## Finding the strain along [001] under uniaxial stress at which Ba3SrNi4O8 (Imm2) reaches the wanted volume per atom

We look for the strain along [001] under uniaxial stress at which Ba3SrNi4O8 (Imm2) has a volume per atom of 15.22 Å³, within 0.01 Å³. All runs use r2SCAN in VASP. Runs are possible only at -1, -0.5, 0, +0.5 and +1 %.

We start at -0.5 % and obtain 15.25 Å³.

It is known that stretching a crystal usually gives it more volume. With the value too high, the next setting is -1 %, and it gives 15.22 Å³.

That lies within tolerance of the target of 15.22 Å³. The search ends after two runs.